A screen of crystals with the fluorite structure by Fermi velocity

To find a crystal with a Fermi velocity of 9.69 ×10⁵ m/s, within 0.30 ×10⁵ m/s, candidates from a set of 17 crystals with the fluorite structure are calculated one by one. The calculations use LDA in FLEUR. All crystal structures in this set come from an earlier relaxation with PBEsol.

The table below lists the mean atomic mass of each candidate, which was known before the search began.

| candidate | mean atomic mass (u) |
|---|---|
| NiAs2 | 69.5 |
| MoSi2 | 50.7 |
| PdGe2 | 83.9 |
| ZrH2 | 31.1 |
| TaSi2 | 79.0 |
| CoSi2 | 38.4 |
| LaH2 | 47.0 |
| VH2 | 17.7 |
| AuSn2 | 144.8 |
| VCl2 | 40.6 |
| VF2 | 29.6 |
| PrO2 | 57.6 |
| PtGe2 | 113.4 |
| ScH2 | 15.7 |
| SiGe2 | 57.8 |
| IrSn2 | 143.2 |
| LuH2 | 59.0 |

Earlier results for crystals with the fluorite structure show that those with a higher mean atomic mass mostly have a higher Fermi velocity. This guides the choice of candidates. The search starts with PtGe2, whose Fermi velocity turns out to be 7.36 ×10⁵ m/s. The last result is too low, so a crystal with a higher mean atomic mass is next: AuSn2, whose mean atomic mass is 144.8 u. It gives 9.53 ×10⁵ m/s. It matches the target of 9.69 ×10⁵ m/s, so the search ends here.